Crystal selection by isotopically pure lattice thermal conductivity at 300 K among crystals that contain tellurium

The question is which of 11 crystals that contain tellurium has an isotopically pure lattice thermal conductivity at 300 K equal to 1.09 W/(m K) to within 0.20 W/(m K). Candidates are calculated one after another with PET-OMat-S, using UPET 0.3.1.

Values of transverse speed of sound for all candidates are available from earlier calculations and are given in the table.

```
candidate      structure  transverse speed of sound (km/s)
Cd4TeSe3           P-43m                               1.7
Al2TeSe4            I4/m                               2.2
GaCuHg2Te4           I-4                               1.6
ZnCd2Te2Se         I-4m2                               1.7
MgHgTe2            I-42d                               1.5
Ag2GeTe3          Cmc2_1                               1.4
HgTe         zinc blende                               1.5
Cd5TeSeS3            R3m                               1.8
MgTe            wurtzite                               1.8
MgCd5Te4Se2         P3m1                               1.6
Zn2HgTe3           I-4m2                               1.7
```

Among crystals that contain tellurium, a higher transverse speed of sound has mostly gone with a higher isotopically pure lattice thermal conductivity at 300 K in earlier results. The next candidate is chosen on this basis.

1. Candidate 1: Ag2GeTe3. Calculated isotopically pure lattice thermal conductivity at 300 K: 0.73 W/(m K).
2. Since the value falls short of the target, the search moves to a higher transverse speed of sound. MgHgTe2, at 1.5 km/s, gives 1.11 W/(m K).

This crystal is the one sought, and the search ends.